Suppose we want the lattice parameter c of NaNO2 (Imm2) to be 5.271 Å, within 0.020 Å. At which pressure does this happen? We find out through calculations with PBEsol+D3, run in SIESTA. Only 0, 2.5, 5 and 10 GPa are available as settings for the runs, and any answer must be chosen from among them.

Our first calculation, at 2.5 GPa, yields 5.349 Å. Since the result so far is too high and since pressure usually shortens the lattice parameters, the sensible next step is 10 GPa. Running it gives 5.145 Å. From a linear estimate based on the latest two runs, the target should be reached at about 5.4 GPa. We choose 5 GPa as the nearest setting and obtain 5.269 Å. This is close enough to 5.271 Å to count as a match, so no further runs are needed. In total we made three runs.